Among 16 crystals that contain bismuth, we look for a crystal whose band gap equals 0.48 eV within 0.08 eV. Each candidate is calculated in turn with PBE+D3(BJ) in GPAW.

We list the known mean atomic mass of all candidates below.

| candidate | mean atomic mass (u) |
|---|---|
| Bi3As5O12 (P1) | 60 |
| NbBiCl8 (P2) | 59 |
| BiS2 (C2/m) | 91 |
| SiGeBi2Cl2 (Pmm2) | 98 |
| BiI (P6_3/mmc) | 168 |
| LaBiO3 (Pmm2) | 79 |
| Bi7AsSe4 (P3m1) | 154 |
| CuBiSbCl (P3m1) | 107 |
| Sc2Bi2Te3Se3 (Cm) | 113 |
| LaBi (rock salt) | 174 |
| Bi2Sb2Te2SeS3 (Cm) | 109 |
| BiI (rock salt) | 168 |
| LiBiI4 (C2/m) | 121 |
| InBiSe3 (C2/m) | 112 |
| VBiSe4 (Cm) | 96 |
| Bi7SbTe12 (R3m) | 156 |

We rely on earlier results for crystals that contain bismuth, in which a higher mean atomic mass mostly accompanies a smaller band gap, to select among the candidates. The first candidate, BiS2, gives 0.99 eV. The value exceeds the target, and we choose Sc2Bi2Te3Se3, whose mean atomic mass is higher at 113 u. It gives 0.38 eV. The straight line through the last two results meets the target at a mean atomic mass of about 109 u, so Bi2Sb2Te2SeS3, with 109 u, comes next. It gives 0.34 eV. With Bi2Sb2Te2SeS3, the result moves the wrong way, against the rule of thumb. This means mean atomic mass does not account for everything, and we go on with the search. To bring the value up, we select CuBiSbCl, whose mean atomic mass of 107 u is lower, and obtain 0.50 eV. This crystal therefore matches the target of 0.48 eV, and the search stops after four runs.